I looked for the biaxial strain in its plane at which VReS4 (single layer) has an electron affinity of 4.80 eV, allowing 0.03 eV either way, and used r2SCAN in GPAW for every run. The available settings are -2, -1, 0, +1 and +2 %. No runs are possible between or beyond these values.

The search began at 0 %, with a result of 4.65 eV. The value is too low, and one run alone does not show the direction. A second run at +2 % gave 4.93 eV. The last two runs put the target at about +1.1 % on a straight line. At +1 %, the nearest available setting, I got 4.79 eV. Since this lies within the tolerance, no further runs were needed. The search took three runs in total.